The question here is which of 10 crystals of space group R3m has a band gap of 1.6 eV, to within 0.1 eV. We calculate the band gap for one candidate at a time with HSE06 in VASP. The table below gives the mean atomic mass of each candidate, which is already known.

\begin{tabular}{lr}
\hline
candidate & mean atomic mass (u) \\
\hline
LiAsSe2 & 59.95 \\
Sn4Se7S & 88.31 \\
ZnCdSe2 & 83.93 \\
Sc2ZnO4 & 31.33 \\
GaCdSbSe & 95.72 \\
SnSiO3 & 38.96 \\
NbAu3Te3Se & 143.20 \\
Zn3Cd2Se4S & 76.89 \\
InCdBiTe & 140.95 \\
GaHgSbS & 106.03 \\
\hline
\end{tabular}

The choice is guided by earlier results for crystals of space group R3m, in which candidates with a higher mean atomic mass mostly have a smaller band gap.

1. Starting with GaCdSbSe, the result is 0.9 eV.
2. The value falls short of the target, which points to a lower mean atomic mass. The next candidate is Zn3Cd2Se4S, with 76.89 u, giving 1.8 eV.
3. The linear estimate from the last two results is a mean atomic mass of about 81.07 u. The closest remaining candidate is ZnCdSe2, at 83.93 u, which gives 1.7 eV.

The result meets the target of 1.6 eV, so this is the crystal we wanted.